**Selecting from films with (010) faces by ionisation energy**

The aim was to find, among 11 films with (010) faces, a crystal with an ionisation energy of 5.29 eV within 0.05 eV. Calculations used r2SCAN in the unnamed code, one candidate after another. The structures used here had been relaxed with PBEsol. For each candidate, the band gap is known from earlier calculations, as shown in the following table.

| candidate | crystal structure | film | band gap (eV) |
|---|---|---|---|
| TiVO4(010) | Pc | 9.1 Å | 0.29 |
| RbCuBr3(010) | Pbcn | 6.1 Å | 0.59 |
| Al3InAs4(010) | Cm | 10.2 Å | 1.72 |
| LiTa2AgTe6(010) | C2/m | 7.3 Å | 0.17 |
| Sc2GaInN4(010) | P2_1/m | 4.7 Å | 0.26 |
| AlIn2SbP2(010) | Imm2 | 10.6 Å | 0.62 |
| HfTiO4(010) | Pc | 4.9 Å | 3.88 |
| Na2Ag3Cl5(010) | C2/m | 5.9 Å | 2.57 |
| Al2GaBSb2As2(010) | Cm | 10.0 Å | 0.88 |
| Ga3AlN4(010) | Cm | 7.9 Å | 2.39 |
| Ga3InSb2AsP(010) | Cm | 6.3 Å | 0.35 |

Among films with (010) faces, a larger band gap mostly goes with a higher ionisation energy, according to earlier results. This trend guided the search. The first candidate is Na2Ag3Cl5(010). Its ionisation energy is 5.56 eV. To lower the result, we chose Ga3AlN4(010), whose band gap is smaller (2.39 eV). This gives 5.99 eV. For Ga3AlN4(010), the value went the wrong way. The band gap alone does not decide the result. To lower the result, we chose Al2GaBSb2As2(010), whose band gap is smaller (0.88 eV). This gives 5.26 eV. The result is within the tolerance, so the search ends with this crystal after three runs.